The target was a mean nearest-neighbour distance of 2.469 Å, within 0.001 Å, for W2Se3S (single layer), to be reached by choosing the biaxial strain in its plane. The calculations were done with r2SCAN+rVV10 in VASP. Runs were possible only at 0, +0.5, +1 and +2 %.

The first calculation was done at 0 % and gave 2.465 Å. At this point the result was too low. It is known that stretching a crystal usually moves its atoms apart, so the search moved to +1 %. This gave 2.472 Å. The straight line through the two latest points met the target at about +0.57 %. At +0.5 %, the nearest available setting, the result was 2.469 Å. That value was close enough to 2.469 Å, and the search stopped there, having taken three runs.